Using VASP and HSE06, the electron affinity is calculated for candidates from a set of 12 films with (110) faces that contain selenium, one at a time, until a value within 0.03 eV of 4.28 eV is found. Prior to these calculations, all structures were relaxed with PBE.

The band gap of each candidate, known from earlier calculations, is listed below.

```
candidate       crystal structure                     film  band gap (eV)
HgSe(110)             zinc blende                   15.5 Å          0.678
CdSe(110)             zinc blende                   13.1 Å          1.997
CaSe(110)               rock salt                    4.2 Å          3.322
InAgSe2(110)                I-42d                   10.9 Å          1.766
ZnSe2(110)                   Pa-3                    4.5 Å          2.024
PbSe(110)               rock salt                   17.6 Å          1.354
AlAgSe2(110)                I-42d                   10.7 Å          2.592
HgCdSe2(110)               Pmn2_1                   11.4 Å          1.492
Si7Se2S12(110)                  –  14 Å, Se at the surface          3.100
InCuSe2(110)                I-42d                    8.3 Å          1.493
GeSe2(110)                  I-42d                    8.5 Å          2.422
GaCuSe2(110)                I-42d                    8.0 Å          2.001
```

The choice is guided by earlier results for films with (110) faces that contain selenium: in these, the electron affinity is mostly smaller where the band gap is larger. The search begins with AlAgSe2(110), which gives 3.87 eV. To raise the result, GaCuSe2(110) is chosen, whose band gap is smaller (2.001 eV). Its value is 3.88 eV. Below target. Selecting a smaller band gap: HgCdSe2(110), band gap 1.492 eV, result 4.54 eV. From a linear estimate, the target corresponds to a band gap near 1.693 eV. InAgSe2(110), with 1.766 eV, is the nearest remaining choice and gives 4.48 eV. Since the value exceeds the target, the search moves to a larger band gap. CdSe(110), at 1.997 eV, gives 4.28 eV. The value lies within the tolerance around the target of 4.28 eV, so this crystal is the one sought.